Which of the 11 single layers has an ionisation energy of 6.13 eV, within 0.10 eV? We calculate the ionisation energy of one candidate after another with SCAN in VASP. The geometries were taken from an earlier relaxation with r2SCAN+D3(BJ), a method different from the one used here.

The following table gives the band gap of every candidate, as found in earlier calculations.

| candidate | band gap (eV) |
|---|---|
| Sb2S2O | 2.17 |
| Zr2PtSnS8 | 1.29 |
| WS2 | 1.93 |
| ZnCdBr2Cl2 | 4.16 |
| HfPt2S6 | 1.88 |
| GeSn2Se6 | 0.62 |
| CdMoTeO6 | 3.53 |
| Bi2S3 | 1.34 |
| W2MoS6 | 1.80 |
| MgAl2H8 | 5.36 |
| Bi2Sb2Te5S | 0.73 |

Since earlier results for single layers show that a larger band gap mostly comes with a higher ionisation energy, we choose the next candidate with this in mind.

1. For the first candidate, HfPt2S6, the calculation gives 6.48 eV.
2. The value is too high. A smaller band gap should help, so we take Bi2S3, whose band gap is 1.34 eV, and obtain 6.62 eV.
3. The result for Bi2S3 does not follow the expected trend and lies further from the target. So the band gap is not all that counts, and the search goes on. Since the result is above the target, we turn to a crystal with a smaller band gap, namely GeSn2Se6 (0.62 eV). It gives 6.11 eV.

This is the crystal we were looking for, so the search ends here after three runs.